**Search over biaxial strain in the (100) plane for a target mean nearest-neighbour distance of SiO2 (I4/mmm)**

At which biaxial strain in the (100) plane does the mean nearest-neighbour distance of SiO2 (I4/mmm) reach 1.5824 Å, within 0.0005 Å? Non-SCC DFTB calculations in DFTB+ 25.1 answer this. Calculations are limited to the settings -2, -1, 0, +1 and +2 %.

We start at +2 % and obtain 1.5888 Å.

So far the result is too high, and stretching a crystal usually moves its atoms apart. The search therefore moves to 0 % and obtains 1.5825 Å.

The result is close enough to 1.5824 Å, and the search ends here.